Which of 13 crystals that contain aluminium has a minimum direct gap of 3.94 eV, within 0.20 eV? The minimum direct gap is calculated for one candidate at a time with PBEsol in Quantum ESPRESSO.

The mean nearest-neighbour distance of each candidate, known from earlier calculations, is listed below.

```json
[
  {"candidate": "Al2In5As6P (Imm2)", "mean nearest-neighbour distance (Å)": 2.556},
  {"candidate": "AlIn3N4 (Pc)", "mean nearest-neighbour distance (Å)": 2.016},
  {"candidate": "AlAgTe2 (P-4m2)", "mean nearest-neighbour distance (Å)": 2.674},
  {"candidate": "Al2GaInS6 (P-3m1)", "mean nearest-neighbour distance (Å)": 2.396},
  {"candidate": "AlGa2P2N (Cm)", "mean nearest-neighbour distance (Å)": 2.078},
  {"candidate": "AlGa2N3 (P6_3mc)", "mean nearest-neighbour distance (Å)": 1.920},
  {"candidate": "NbAlO4 (P2/c)", "mean nearest-neighbour distance (Å)": 1.895},
  {"candidate": "AlGa3In2As6 (Cm)", "mean nearest-neighbour distance (Å)": 2.476},
  {"candidate": "YScAl2O6 (R3)", "mean nearest-neighbour distance (Å)": 1.928},
  {"candidate": "AlGa2P3 (Imm2)", "mean nearest-neighbour distance (Å)": 2.358},
  {"candidate": "AlGaIn2P4 (P-4m2)", "mean nearest-neighbour distance (Å)": 2.417},
  {"candidate": "AlBO3 (R-3c)", "mean nearest-neighbour distance (Å)": 1.492},
  {"candidate": "AlGa4In3N8 (Pm)", "mean nearest-neighbour distance (Å)": 1.964}
]
```

For crystals that contain aluminium, earlier results indicate that the minimum direct gap mostly falls as the mean nearest-neighbour distance rises: a larger mean nearest-neighbour distance usually means a smaller minimum direct gap. This informs the selection.

The first calculation, of AlGa2P2N, yields 0.41 eV. Since the value is too low, NbAlO4 follows, with its smaller mean nearest-neighbour distance of 1.895 Å. The result is 3.43 eV. To raise the result, AlBO3, with a smaller mean nearest-neighbour distance of 1.492 Å, is calculated next: 5.92 eV. The results so far and the search rule place the sought crystal at a mean nearest-neighbour distance between 1.492 Å and 1.895 Å, but none of the remaining candidates falls in this range. The closest result, 3.43 eV, was obtained for NbAlO4.